Picking a crystal by its longitudinal speed of sound from crystals of two elements

Among 10 crystals of two elements, which reaches a longitudinal speed of sound of 14.6 km/s to within 0.3 km/s? Tblite calculations with GFN1-xTB, one candidate at a time, will tell. For all candidates, the mean atomic mass is known in advance:

| candidate | structure | mean atomic mass (u) |
|---|---|---|
| BP | R-3m | 20.9 |
| SiSn | P6_3mc | 73.4 |
| Rh7Sn | Fm-3m | 104.9 |
| GeC7 | P-43m | 19.6 |
| Si5Sn | P2/m | 43.2 |
| Si5Sn3 | C2/c | 62.1 |
| SiC5 | P-3m1 | 14.7 |
| Ge3Sn | Cm | 84.1 |
| TiC | zinc blende | 29.9 |
| Si7Sn | I-42m | 39.4 |

In earlier results for crystals of two elements, mean atomic masses and longitudinal speeds of sound mostly move in opposite directions: a higher mean atomic mass, a lower longitudinal speed of sound. The selection follows this trend.

BP comes first and gives 10.7 km/s. Since that is too low, SiC5, with a lower mean atomic mass of 14.7 u, is next. Result: 14.7 km/s. The crystal fits the target 14.6 km/s. The search is finished.